The surface energy of 13 films that contain gallium is calculated one candidate after another with PBEsol in VASP 6.6.1, until one is within 0.04 J/m² of 0.95 J/m². The following table gives the mean nearest-neighbour distance of every candidate. These values come from earlier calculations.

| candidate | crystal structure | film | mean nearest-neighbour distance (Å) |
|---|---|---|---|
| NbGaO4(110) | C2/m | 3.6 Å | 1.8704 |
| Al2GaIn2P5(010) | Cm | 7.9 Å | 2.3746 |
| Al4GaSb2P3(11-20) | R3m | 8.1 Å | 2.4335 |
| Li2AlGaO4(010) | C2/m | 7.1 Å | 1.8960 |
| MgGaIn2(110) | I-4m2 | 6.6 Å | 3.0376 |
| Li3AlGa2O6(010) | C2/m | 8.6 Å | 1.9337 |
| Al2GaAsP2(11-20) | P3m1 | 5.9 Å | 2.3607 |
| GaInO3(001) | C2/m | 11.8 Å | 1.8959 |
| Al4GaAs2P3(11-20) | R3m | 5.9 Å | 2.3719 |
| GaInSbN(11-20) | R3m | 7.8 Å | 2.1385 |
| Al2GaSb2As(010) | Imm2 | 12.7 Å | 2.5305 |
| Ga3SbP2(11-20) | P3m1 | 8.0 Å | 2.3859 |
| Ga2PN(11-20) | P3m1 | 5.3 Å | 2.0022 |

Among films that contain gallium, a larger mean nearest-neighbour distance has mostly gone together with a lower surface energy in earlier results, and the choice was made accordingly.

For the first candidate, Al2GaIn2P5(010), the result is 0.80 J/m².

The value is under the target. Next is Al2GaAsP2(11-20), whose mean nearest-neighbour distance is smaller, at 2.3607 Å. The result is 0.93 J/m².

This is the crystal being searched for, and the search ends after two runs.